Let's search 13 crystals that contain lutetium for one whose minimum direct gap comes to 6.12 eV, within 0.10 eV, calculating one candidate at a time with HSE06@PBE in GPAW. For the structures, we used ones already relaxed with PBEsol, a separate method from the one used here.

What we have to start with is the mean atomic mass of each one:

```
candidate           mean atomic mass (u)
CsLuS2 (R-3m)                      93.00
Lu2CdSe4 (spinel)                 111.18
Lu2C2O7 (C2/m)                     44.18
LuBi2BrO4 (P4/mmm)                 92.10
Lu2MgS4 (I-42d)                    71.78
Lu2GaInO6 (P-6m2)                  63.05
LuNbO4 (I4_1/amd)                  55.31
Lu2MgS4 (spinel)                   71.78
Cs2LuAgI6 (Fm-3m)                 131.01
LaLuO3 (P2_1/m)                    72.38
LuYO3 (R-3c)                       62.37
NaLuO2 (R-3m)                      57.49
LaLu2YO6 (R32)                     67.38
```

Going by earlier results for crystals that contain lutetium, those whose mean atomic mass is higher mostly have a minimum direct gap that is smaller. That steers the next pick.

The search opens with Lu2C2O7, with a minimum direct gap of 6.28 eV. The value is too high. A crystal with a higher mean atomic mass is taken next, LuNbO4 (55.31 u), and gives 6.06 eV. Finally, LuNbO4 comes out at 6.06 eV, close enough to 6.12 eV, and we stop after two runs.